## Looking for the strain along [100] under uniaxial stress that gives ZnCdF4 (Cmmm) the wanted maximum zone-centre phonon frequency without LO shift

Goal for ZnCdF4 (Cmmm): find the strain along [100] under uniaxial stress at which its maximum zone-centre phonon frequency without LO shift reaches 490.7 cm⁻¹, within 0.7 cm⁻¹. We calculate this with PBEsol in VASP. The available settings are limited to -3, -2, -1 and 0 %, and the answer must be sought among these.

First run at 0 %: 486.1 cm⁻¹. First run was at the edge of the available settings, and the value fell short. That leaves only settings on one side to try. Running -2 % next: 495.0 cm⁻¹.

The linear estimate says about -1.0 %. We ran the nearest available setting, -1 %, and got 490.3 cm⁻¹. That is within the tolerance, so the search stops here after three runs.